Which thickness of a film with (11-20) faces gives CdTe (wurtzite) the wanted minimum direct gap

I want to know at which thickness of a film with (11-20) faces the minimum direct gap of CdTe (wurtzite) reaches 2.038 eV, within 0.030 eV. I answer this with HSE06@PBE calculations in GPAW 26.7.0. The geometries come from an earlier relaxation with PBE. The available runs cover 7, 9.3, 11.7 and 14 Å and nothing in between.

The run at 9.3 Å comes out at 2.211 eV. The value is too high. With a single run I cannot tell the direction, so I make a second run at 11.7 Å, which gives 2.039 eV. This lies close enough to the target of 2.038 eV, and I stopped after two runs.